**Crystals of space group Cmmm and their effective electron masses: finding a match**

Let's find which of 11 crystals of space group Cmmm reaches an effective electron mass of 0.19 mₑ, within 0.03 mₑ. The effective electron mass of each candidate comes from PBE in CP2K, one at a time. Each candidate's band gap is already known from earlier calculations, and the table shows them.

```
candidate   band gap (eV)
Sr2I2O               2.54
KLiTa2O6             2.24
Sr2Cl2O              3.45
Ge3SnO8              0.79
SiGe2SnO8            1.09
SrCaZr2O6            3.23
Zr2HfSn3O9           1.76
NaAsF4               2.39
YNbO4                2.16
Nb2WO8               1.05
Sr2Br2O              3.18
```

We can lean on what is known for crystals of space group Cmmm. There, those with a larger band gap have mostly shown a larger effective electron mass, and this guides the choice.

1. Let's begin with Nb2WO8. Its effective electron mass is 0.36 mₑ.
2. We're over the target, so the next candidate should have a smaller band gap. Ge3SnO8 has 0.79 eV, and it comes out at 0.17 mₑ.

This is close enough to the target of 0.19 mₑ, so the search can stop with this crystal.